# Finding the strain along [0001] under uniaxial stress that gives BaTiNi2Sb2 (R3m) its desired volume per atom

At which strain along [0001] under uniaxial stress does the volume per atom of BaTiNi2Sb2 (R3m) reach 21.723 Å³, within 0.020 Å³? Calculations with PBEsol in VASP 6.6.1 are used to answer this question. Calculations are available only at the following settings: -2, -1, 0, +1 and +2 %.

Starting at 0 % gives a value of 21.930 Å³.
It is well established that stretching a crystal usually gives it more volume. As the current result was too high, the setting -2 % was the sensible next choice, and it returned 21.713 Å³.
With this result inside the tolerance, the search is complete after two runs.